Here we search for the biaxial strain in its plane that brings the mean nearest-neighbour distance of Bi2Sb4Te3Se6 (single layer) to 2.903 Å within 0.002 Å, using PBE in VASP. Our choice is restricted to -2.4, -1.2, 0, +1.2 and +2.4 %, because these are the only settings at which a run can be done.

The first run, at 0 %, gives 2.892 Å.

The current value is too low, and since stretching a crystal usually moves its atoms apart, we choose +1.2 % for the next run. It yields 2.903 Å. This matches the target of 2.903 Å within the tolerance, so the search stops after two runs.